The aim is to find the pressure at which ScAl2BiO6 (I-42m) has a density of 6.95 g/cm³, to within 0.02 g/cm³. The runs use PBEsol in VASP 6.6.1. The settings available for the runs are 0, 4, 8 and 16 GPa, and no others.

At 0 GPa, the first result is 6.69 g/cm³.

So far the result is too low. We know that pressure raises the density, so the next run uses 4 GPa. It gives 6.82 g/cm³.

A straight line through the last two runs reaches the target at about 8.0 GPa. The nearest available setting is 8 GPa, which gives 6.94 g/cm³.

The result matches the target within the tolerance, so we stop here.